Which of 13 crystals of space group Cm has a band gap of 0.66 eV, within 0.05 eV? I calculated the band gap for one candidate at a time, using LDA in GPAW 26.7.0. These values rest on structures relaxed with rev-vdW-DF2.

The mean atomic mass of each candidate is already known and is listed below.

```
candidate  mean atomic mass (u)
ZnSn3O4                   60.69
Sn8Se7S                   95.91
Sn8Se5S3                  90.04
Mo4Te7S                  109.09
FeCuI4                   104.50
Ge3Pb5O8                  86.37
ReMoSe4                   99.67
Sn3PbO4                   78.42
AlB3P2N2                  18.67
Hf2WTe3S3                113.31
ZrHfBr5Cl                 88.09
Te3SeC                    94.76
Pt2Se3S                  109.86
```

For crystals of space group Cm, earlier results show a smaller band gap mostly in those with a higher mean atomic mass. The search follows this.

1. The first candidate is ReMoSe4, with a band gap of 0.00 eV.
2. Below the target. Sn3PbO4 has a lower mean atomic mass, 78.42 u, and gives 1.29 eV.
3. A linear estimate through the last two results puts the mean atomic mass at about 88.80 u. The nearest remaining crystal, ZrHfBr5Cl at 88.09 u, gives 0.00 eV.
4. The last two results give a linear estimate of about 83.14 u for the mean atomic mass. Among the remaining candidates, Ge3Pb5O8 is nearest at 86.37 u. It gives 0.71 eV.

The result for Ge3Pb5O8, 0.71 eV, meets the target of 0.66 eV. That took four runs.